# Matching a wanted density in VSi2 (Fddd) by changing the biaxial strain in the (100) plane

I search for the biaxial strain in the (100) plane that gives VSi2 (Fddd) a density of 4.818 g/cm³, within 0.008 g/cm³. The runs use PBEsol in the unnamed plane-wave code. Keep in mind that the setup allows -1.5, -1, -0.5 and 0 % and nothing else.

The first run, at 0 %, gives 4.765 g/cm³. The value so far is too low. Since stretching a crystal usually lowers its density, I move to -0.5 %, which gives 4.804 g/cm³.

Since the last step goes the right way without getting there, I try -1.5 %, further on, and get 4.883 g/cm³. The target lies between the results at -1.5 % and -0.5 %, so I try -1 %, which lies between them. It gives 4.843 g/cm³. Although 4.818 g/cm³ falls between the results for the neighbouring settings -1 % and -0.5 %, neither of them comes within the tolerance, so the search ends without a match. Of the two, -0.5 % comes closest with 4.804 g/cm³, and interpolating linearly between them puts the target near -0.68 %.